We look for a crystal with a maximum zone-centre phonon frequency without LO shift of 800 cm⁻¹, within 20 cm⁻¹, among 11 crystals of space group Pnma, calculating one candidate after another with MACE-MPA-0 in MACE.

Here are the candidates alongside their mean nearest-neighbour distance, as found in earlier calculations.

```
candidate	mean nearest-neighbour distance (Å)
SnS	2.64
LaLuSe3	2.81
TiTaSi	2.58
V3C2	2.07
LaLuS3	2.68
CdAl2O4	1.85
Co2PdB	2.09
LaLuO3	2.24
CuBiTe2	2.69
HfCrC	2.04
ZrGeO3	2.08
```

Previous results for crystals of space group Pnma suggest a useful rule: where the mean nearest-neighbour distance is larger, the maximum zone-centre phonon frequency without LO shift is mostly lower. The search makes use of this.

Beginning with Co2PdB, we obtain a maximum zone-centre phonon frequency without LO shift of 533 cm⁻¹.

The result falls short, pointing to a crystal with a smaller mean nearest-neighbour distance. We take CdAl2O4, at 1.85 Å, and obtain 811 cm⁻¹.

With that result, the search has found its crystal, after two runs.